I wanted to find out which of 13 crystals that contain sulfur had a density of 6.71 g/cm³, within 0.08 g/cm³. The candidates were calculated one at a time with PBE in VASP. The following table lists the candidates with their mean atomic mass, which did not need to be calculated.

```
candidate   structure  mean atomic mass (u)
Al4Te2SeS          Pm                    59
KCoS2            C2/c                    41
ZnCd3Te2S2         Pm                    90
SnPbTeS          Pmmn                   121
AgS3            Im-3m                    51
Mg2Hg2SeS3       P3m1                    78
MnS              R-3m                    43
Li2Cu2SnS4      I-42m                    43
MgCd3Se2S2       Cmm2                    73
InTl2SbS4       I-42m                    97
ZnCd3S4          Pmm2                    66
Cd4SeS3            Cm                    78
VCu3Se3S          R3m                    64
```

Earlier results for crystals that contain sulfur showed that those with a higher mean atomic mass mostly had a higher density, and this was used to guide the choice of candidates.

First, MnS was calculated, giving a density of 4.28 g/cm³.

The value was too low. The next candidate therefore had a higher mean atomic mass: InTl2SbS4, with 97 u, which gave 5.31 g/cm³.

Since the result was below the target, I moved to a higher mean atomic mass and took SnPbTeS (121 u). This gave 6.75 g/cm³.

Since this was close enough to 6.71 g/cm³, this crystal was the one looked for and the search ended after three runs.